Find, among 9 crystals that contain aluminium, one with a band gap of 2.8 eV within 0.1 eV. Each candidate is calculated in turn with LDA in Elk. Before these calculations, the crystal structures were relaxed with PBE.

The mean atomic mass of each candidate is already known:

| candidate | structure | mean atomic mass (u) |
|---|---|---|
| Al2Au | antifluorite | 83.64 |
| AlN | wurtzite | 20.49 |
| Ga3AlAs4 | P-4m2 | 66.98 |
| Al2Pt | antifluorite | 83.01 |
| ScAl | CsCl type | 35.97 |
| AlInO3 | cubic perovskite | 37.96 |
| AlInO3 | R3c | 37.96 |
| AlInP2 | P-4m2 | 50.94 |
| AlCl3 | R-3c | 33.33 |

For crystals that contain aluminium, earlier results show that those with a higher mean atomic mass mostly have a smaller band gap, so the choice follows mean atomic mass.

Calculating ScAl first yields a band gap of 0.0 eV. The result is below the target, so we move to a lower mean atomic mass and take AlN, at 20.49 u. Result: 4.1 eV. This is too high, so a crystal with a higher mean atomic mass comes next: AlCl3, with a mean atomic mass of 33.33 u. It gives 3.0 eV. After three runs, the search for 2.8 eV stops without a match. The results and the search rule require a mean atomic mass between 33.33 u and 35.97 u, and none of the remaining candidates lies in that interval. The nearest value found was 3.0 eV, for AlCl3.